**Strain along [100] under uniaxial stress needed to reach a target band gap in SrTiO3 (I4/mcm)**

For SrTiO3 (I4/mcm), the question is which strain along [100] under uniaxial stress gives a band gap of 2.320 eV, within 0.003 eV. Calculations with r2SCAN, run in the unnamed code, are used to answer it. The data set covers the settings -1, 0, +1 and +2 % and no others.

We begin at 0 %, where the calculation gives 2.311 eV. Too low so far. A second point is needed to see the direction, and the run at +1 % gives 2.253 eV. That moved away from the target. We therefore turn to the other side and try -1 %, obtaining 2.319 eV. Since this lies within the tolerance, the search is finished.

For reference, the runs described in this section are listed below in the order they were performed.

| strain (%) | band gap (eV) |
|---|---|
| 0 | 2.311 |
| 1 | 2.253 |
| -1 | 2.319 |